## Selecting from crystals of space group P-6m2 by Fermi velocity

The question was which of 13 crystals of space group P-6m2 came to a Fermi velocity of 2.09 ×10⁵ m/s, within 0.10 ×10⁵ m/s. Candidates were calculated one after the other with r2SCAN in VASP 6.6.1. The crystal structures had been relaxed with PBEsol before these calculations.

Candidates, with their mean atomic mass already known:

```
candidate  mean atomic mass (u)
Ti2SiSn                   60.63
Co2NiRu                   69.41
Pt2SbAs                  146.71
HfRuN2                    76.89
Mn2BiAs                   98.44
MgSiN2                    20.10
ZnCoO2                    39.08
Cr2SbTe                   88.34
Fe2CoPd                   69.26
NbVCN                     42.47
Co3Ag                     71.17
HfNbN2                    74.85
TaNbN2                    75.47
```

Earlier results for crystals of space group P-6m2 showed that those with a higher mean atomic mass mostly had a higher Fermi velocity. This guided the choice of candidates.

Started with HfNbN2, which gave 4.71 ×10⁵ m/s. Above target, so the search went to MgSiN2, whose mean atomic mass of 20.10 u is lower. Result: 2.05 ×10⁵ m/s. The value fell within the tolerance, so the search ended with this crystal.